The question is at which pressure the lattice parameter a of SnO2 (rutile) reaches 4.745 Å, within 0.008 Å. It is answered by rigid-ion Morse calculations in LAMMPS. The runs are restricted to 0, 5, 10 and 15 GPa.

The first run is made at 0 GPa, and 4.760 Å is obtained.
It is known that pressure usually shortens the lattice parameters. With the current value too high, the search was therefore moved to 10 GPa, which gave 4.689 Å.
Between 0 GPa and 10 GPa the target is crossed, so 5 GPa is calculated next, with 4.722 Å as the result.
A setting that meets the tolerance was not found. The results at 0 GPa and 5 GPa, which are neighbours among the available settings, lie on either side of 4.745 Å, and the one at 0 GPa is closest, with 4.760 Å. By linear interpolation, 4.745 Å would be reached at about 2.0 GPa.